The search covers 9 crystals that contain phosphorus. Its aim is a band gap of 0.96 eV, within 0.09 eV. Each step is one calculation with HSE06 in the unnamed code. The crystal structures had been relaxed beforehand with r2SCAN.

Already known for all candidates is the mean atomic mass. It appears in the table.

```
candidate,structure,mean atomic mass (u)
GaIn5BiP5,Pmm2,84
CuSi2P3,Imm2,35
W2P3,P-6m2,92
Al2GaInP4,P-4m2,45
MgCdGe2P4,I-4,51
Al4SbAs2P,R3m,51
Al2Ga3InP6,Cm,47
CaCdSn2P4,I-4,64
Ga4SbAsP2,Amm2,67
```

For crystals that contain phosphorus, the mean atomic mass and the band gap tend to move in opposite directions. A higher mean atomic mass usually means a smaller band gap. The search uses this pattern.

1. For W2P3, the first candidate, the band gap is 0.00 eV.
2. The result falls short. Next comes Ga4SbAsP2, with a lower mean atomic mass of 67 u. The calculation gives 0.90 eV.

This result meets the target of 0.96 eV. The search ends with this crystal.